There are 8 films with (11-20) faces to choose from, and the target is an electron affinity of 4.018 eV, within 0.080 eV. Each candidate gets its own PBE calculation in CP2K 2026.2. For every candidate, the band gap is known from previous calculations:

| candidate | crystal structure | film | band gap (eV) |
|---|---|---|---|
| Y3C2I(11-20) | P-3m1 | 7.5 Å | 0.53 |
| Y2SO2(11-20) | P-3m1 | 7.6 Å | 2.57 |
| SiGe2Sn(11-20) | R3m | 4.1 Å, H-capped | 1.86 |
| B2PN(11-20) | P3m1 | 8.7 Å | 0.89 |
| InAuTe2(11-20) | R3m | 6.9 Å | 0.41 |
| GeTe(11-20) | R3m | 8.4 Å | 0.70 |
| CdSiN2(11-20) | R3m | 6.3 Å | 0.67 |
| CaTiTeO2(11-20) | P3m1 | 5.5 Å | 0.89 |

Earlier results for films with (11-20) faces show that those with a larger band gap mostly have a smaller electron affinity, which helps guide the choice.

A calculation for CdSiN2(11-20) opens the search and yields 4.567 eV. Above the target, then. Next in line is B2PN(11-20), chosen for its larger band gap of 0.89 eV, and it gives 3.838 eV. Since the value is below the target, GeTe(11-20) follows, its band gap of 0.70 eV being smaller. It returns 4.000 eV. This crystal fits, and the search ends here.